### Tuning the volume per atom of TaMoN2 (C2/m) by strain along [010] under uniaxial stress

This search looks for the strain along [010] under uniaxial stress at which TaMoN2 (C2/m) has a volume per atom of 10.435 Å³, within 0.006 Å³. Each run uses PBE in VASP. Runs are available only at -2.4, -1.6, -0.8 and 0 %.

The first setting is 0 %. It gives 10.520 Å³. The last result was too high. The next setting was chosen on the side indicated by a known effect. That effect is that stretching a crystal usually gives it more volume. With -0.8 %, the value is 10.480 Å³.

The last two runs, joined by a straight line, point to about -1.70 %. The next run is at -1.6 %, the nearest setting. It gives 10.439 Å³. This value lies close enough to the target of 10.435 Å³. The search is complete.